This page tracks a search for the biaxial strain in the (0001) plane that brings the in-plane stress of GeSn2Te3 (P-3m1) to -1.59 GPa within 0.10 GPa, with each run done in GPAW 26.7.0 at the PBEsol level. Because runs can only be done at -2, -1, +1 and +2 %, the question has to be settled at one of these settings.

The search begins at +2 %, where the value is 0.79 GPa.
Our current value is too high. Physics points the way here: more stretching needs more tensile stress. Following that, we moved to -1 % and obtained -0.75 GPa.
The linear estimate from the last two runs is about -2.6 %. The closest setting we can use is -2 %, which yields -1.57 GPa.
This lies within the tolerance of the target, so the search ends here, after three runs.